# Solution: choosing the strain along [001] under uniaxial stress that gives SrSe (rock salt) its wanted minimum direct gap

The task is to find the strain along [001] under uniaxial stress at which SrSe (rock salt) has a minimum direct gap of 4.03 eV, within 0.01 eV. The runs use G0W0@PBE in VASP. All structures come from an earlier relaxation with PBEsol, a different method. Runs can be done only at -2.4, -1.2, 0, +1.2 and +2.4 %.

To begin, 0 % is tried, giving 4.10 eV. One run cannot tell which way lowers the value, so the next is at -2.4 %. It gives 4.03 eV. Since this lies within the tolerance of the target value, no further runs are needed.